The search covered 11 indium-doped crystals, and the aim was a change in volume per atom of 1.293 %, within 0.100 %. The change in volume per atom was obtained for each candidate in turn with SevenNet-l3i5+D3(BJ) in SevenNet 0.13.0. Earlier calculations had already given the distance to the site's neighbours for every candidate. These values are collected below.

```
candidate   crystal structure                      defect  mean distance to neighbours (Å)
HgCdTe2                   R3m  In-doped, cell of 28 atoms                             2.83
ZrHfGe2O8               I-4m2  In-doped, cell of 36 atoms                             1.99
Al2Ru                    Fddd  In-doped, cell of 48 atoms                             2.71
SnSe2               CdI2 type  In-doped, cell of 27 atoms                             2.76
GeSnO4                P-42_1m  In-doped, cell of 24 atoms                             2.13
MgZn3O4                 I-42m  In-doped, cell of 32 atoms                             2.09
Mg2TiSiO6                  R3  In-doped, cell of 40 atoms                             2.14
Ba2TiSnO6               Fm-3m  In-doped, cell of 40 atoms                             2.12
CdCu2SiSe4                I-4  In-doped, cell of 32 atoms                             2.63
Si2GeSnO8                Cmmm  In-doped, cell of 48 atoms                             2.09
ScAlO3                    R32  In-doped, cell of 40 atoms                             2.17
```

Earlier results for indium-doped crystals had shown that those with a larger distance to the site's neighbours mostly had a smaller change in volume per atom, and this guided the choice. The first candidate was In-doped HgCdTe2, whose change in volume per atom came out at 0.118 %. The value lay below the target. The next candidate therefore had a smaller distance to the site's neighbours: In-doped CdCu2SiSe4, with 2.63 Å, which gave 0.212 %. This was too low, so a crystal with a smaller distance to the site's neighbours was taken next: In-doped ScAlO3, whose distance to the site's neighbours was 2.17 Å. It gave 2.598 %. At this stage the search was ended, having found no crystal that met the requirement. The guiding rule, applied to the results so far, called for a distance to the site's neighbours between 2.17 Å and 2.63 Å. The untried candidates were examined and none lay within those bounds. In-doped CdCu2SiSe4 had given the nearest result, with 0.212 %.